# Screening crystals that contain silicon for a target minimum direct gap

This entry searches 8 crystals that contain silicon for one with a minimum direct gap of 2.7 eV, within 0.1 eV. Each candidate is calculated in turn with vdW-DF-C09 in SIESTA 5.4.2.

Here are the candidates together with their volume per atom, as found in earlier calculations.

| candidate | structure | volume per atom (Å³) |
|---|---|---|
| GeSiC2 | P-6m2 | 14.731 |
| SiC | P6_3mc | 10.589 |
| SiC | zinc blende | 10.578 |
| SiGe5N8 | Pm | 12.305 |
| TiSiPb2O6 | P4/mmm | 11.311 |
| SiC | R3m | 10.577 |
| Si3CO8 | C2/m | 7.673 |
| Si3N4 | Fd-3m | 8.453 |

Among crystals that contain silicon, a larger volume per atom has mostly gone with a smaller minimum direct gap in earlier results. That is a useful guide for picking the next candidate. Starting with SiGe5N8, the calculation gives 2.2 eV. That is below the target. Next comes TiSiPb2O6, with a smaller volume per atom of 11.311 Å³, and it gives 1.1 eV. TiSiPb2O6 breaks the rule of thumb, moving away from the target. So the volume per atom is only a rough guide, and the search goes on from here. Since the result is below the target, a crystal with a smaller volume per atom comes next. Si3N4, at 8.453 Å³, gives 3.3 eV. That is above the target. Next comes SiC (R3m), with a larger volume per atom of 10.577 Å³, and it gives 2.8 eV. So this is the crystal in question, and the search stops after four runs.